## Finding the biaxial strain in the (001) plane that gives InAlN2 (I-42d) a set band gap

The question is which biaxial strain in the (001) plane brings the band gap of InAlN2 (I-42d) to 1.219 eV, within 0.010 eV. Each run uses LDA (VWN) in FLEUR. The structures used here were relaxed with PBEsol in advance. Available settings for runs: 0, +1.2, +2.4 and +3.6 %, and none in between.

The first run, at 0 %, gives 1.412 eV. The first run used the extreme setting and gave a value that is too high, so only settings on one side remain. The next is +1.2 %, which gives 1.314 eV. A straight line through the last two runs reaches the target at about +2.4 %. The nearest available setting, +2.4 %, gives 1.224 eV. That meets the target of 1.219 eV within tolerance. The search stops here, after three runs.

Table of runs, in order of execution:

| strain (%) | band gap (eV) |
|---|---|
| 0 | 1.412 |
| 1.2 | 1.314 |
| 2.4 | 1.224 |